This section searches 10 crystals with the Heusler structure for a maximum atomic spin moment of 3.4 μB, with a tolerance of 0.1 μB. The maximum atomic spin moment is calculated for each candidate in turn, with WC in GPAW 26.7.0.

For each candidate, the mean nearest-neighbour distance is already known from earlier calculations:

```
candidate	mean nearest-neighbour distance (Å)
AlFe2Mo	2.51
MnFe2Si	2.40
MnGaPd2	2.65
MnGaPt2	2.67
MnGaNi2	2.48
MnInNi2	2.58
MnAlCo2	2.44
CrAlFe2	2.43
MnCo2Ge	2.46
TiAlFe2	2.50
```

Among crystals with the Heusler structure, a larger mean nearest-neighbour distance has mostly gone with a larger maximum atomic spin moment in earlier results, and the search uses this as a guide.

For the first candidate, TiAlFe2, the result is 0.6 μB. Too low, so MnGaPt2 is tried next, with a larger mean nearest-neighbour distance of 2.67 Å. Its result is 3.6 μB. A linear estimate places the target at a mean nearest-neighbour distance of about 2.66 Å. The nearest candidate still available is MnGaPd2, with 2.65 Å, and its result is 3.6 μB. That is too high, so a crystal with a smaller mean nearest-neighbour distance comes next: MnInNi2, whose mean nearest-neighbour distance is 2.58 Å. It gives 3.4 μB. That matches the target of 3.4 μB, and the search stops with this crystal.